For Ga3AlN4 (Cm), the minimum direct gap should come to 2.26 eV, within 0.01 eV, and the task is to find the biaxial strain in the (010) plane that does this. Calculations are made with PBE in Quantum ESPRESSO. Runs are possible only at the following settings: -3, -2, -1 and 0 %.

The run at -3 % comes out at 2.46 eV. The value from the first run, taken at an end of the range, was too high. The settings left to try all lie on the same side of it. Of these, -1 % is next, with a result of 2.36 eV. The value changed the right way but not enough, so I go on to 0 %, which gives 2.26 eV. This lies within the tolerance of the target, so the search ends here.

Below is the full list of these runs, in the order in which they were run.

\begin{tabular}{lr}
\hline
strain (\%) & minimum direct gap (eV) \\
\hline
-3 & 2.46 \\
-1 & 2.36 \\
0 & 2.26 \\
\hline
\end{tabular}